Calculations with PBE in CP2K 2026.2 are used to find the pressure at which the volume per atom of SiSn (I-4m2) comes to 21.80 Å³, within 0.09 Å³. For this question, results can be obtained at 0, 1.5, 3 and 6 GPa only.

A first run was made at 0 GPa, giving 22.33 Å³. With the value so far being too high, the search is moved towards 1.5 GPa, because pressure lowers the volume per atom. This run gives 21.82 Å³. The result lies within the tolerance of the target, and no further runs are made. In total, two runs were required.